**Screening crystals that contain indium by minimum direct gap**

Which of 9 crystals that contain indium has a minimum direct gap of 1.3 eV, within 0.1 eV? I calculate the minimum direct gap with PW91 in VASP, one candidate at a time. Before these calculations, I relaxed the crystal structures with PBE. I do not need to calculate the mean atomic mass. It is known for all candidates and listed here.

\begin{tabular}{lrr}
\hline
candidate & structure & mean atomic mass (u) \\
\hline
YAl2InO6 & R32 & 35 \\
Al2GaInP4 & P-4m2 & 45 \\
Ca2In2O5 & Ima2 & 43 \\
Al2GaInN4 & P-4m2 & 37 \\
Al2GaInSb4 & P-4m2 & 91 \\
ZnIn2Se4 & I-4 & 87 \\
GaIn3O6 & R3 & 51 \\
GaIn5P6 & P31m & 69 \\
In2Tl2IBr2Cl & P4mm & 120 \\
\hline
\end{tabular}

Earlier results on crystals that contain indium link a higher mean atomic mass to a smaller minimum direct gap in most cases, and I rely on that when picking candidates. For Al2GaInP4, the first crystal I calculate, the result is 1.6 eV. That is too high, so I turn to a crystal with a higher mean atomic mass: GaIn5P6, whose mean atomic mass is 69 u. It gives 0.6 eV. A straight line through the last two results puts the target at a mean atomic mass of about 52 u. Of the crystals left, GaIn3O6 comes nearest, with 51 u, and it gives 1.3 eV. This candidate is the one I wanted, found after three runs.